TaN (WC type): thickness of a film with (11-20) faces required for a given work function

Calculations with PBEsol in VASP were used to find at which thickness of a film with (11-20) faces the work function of TaN (WC type) came to 4.518 eV, within 0.010 eV. The available settings were limited to 4.4, 5.9, 7.3 and 8.8 Å, and no runs were made at other values.

The search began at 5.9 Å, where the calculation gave 4.438 eV. The value lay below the target. Since a single run gave no direction, a second was made at 8.8 Å, giving 4.515 eV. The target of 4.518 eV was thereby met within the tolerance, and the search ended after two runs.